Among 14 crystals with the zinc-blende structure, I look for an electronic permittivity of 6.00 within 0.30. Each candidate is calculated in turn with PBEsol in VASP 6.6.1. The table gives the minimum direct gap of every candidate, as obtained in earlier calculations.

| candidate | minimum direct gap (eV) |
|---|---|
| ScAs | 1.5 |
| GeC | 3.4 |
| MgO | 3.5 |
| LiI | 4.3 |
| MgS | 3.3 |
| BeO | 7.4 |
| BSb | 2.6 |
| AlAs | 1.9 |
| BeSe | 4.3 |
| BN | 8.8 |
| BeTe | 3.6 |
| ZnS | 2.1 |
| BeS | 5.6 |
| CsCl | 4.8 |

In earlier results for crystals with the zinc-blende structure, candidates with a larger minimum direct gap mostly showed a lower electronic permittivity. I choose the next candidate accordingly.

I begin with AlAs and find an electronic permittivity of 9.57. Since the value is too high, the next candidate should have a larger minimum direct gap. I take LiI (4.3 eV), which yields 3.29. From a linear estimate based on the last two results, I expect the target near a minimum direct gap of 3.3 eV. The nearest remaining candidate is MgS, at 3.3 eV, which yields 4.12. With the result below the target, I move to ZnS, whose minimum direct gap of 2.1 eV is smaller. The calculation gives 6.06. This crystal matches the target of 6.00 within the tolerance, so it is the one I was looking for. The search took four runs.